This work finds, by HSE06@PBE calculations with GPAW, the biaxial strain in the (0001) plane for which the band gap of GaN (wurtzite) equals 3.31 eV to within 0.01 eV. Prior to these calculations, the geometries were relaxed using PBEsol. We considered exclusively the values -2.25, -1.5, -0.75 and 0 %.

A first calculation at 0 % returns 3.20 eV. Here the first setting, taken from one end of the range, gave too low a result. Consequently, the search moves to -1.5 %, which gives 3.29 eV. Moving further in the same direction, we run at -2.25 % and obtain 3.31 eV. Since this matches the target of 3.31 eV within the tolerance, no further runs are needed.

The complete sequence of calculations is summarized in the following table, in order of execution.

```
strain (%)  band gap (eV)
0                    3.20
-1.5                 3.29
-2.25                3.31
```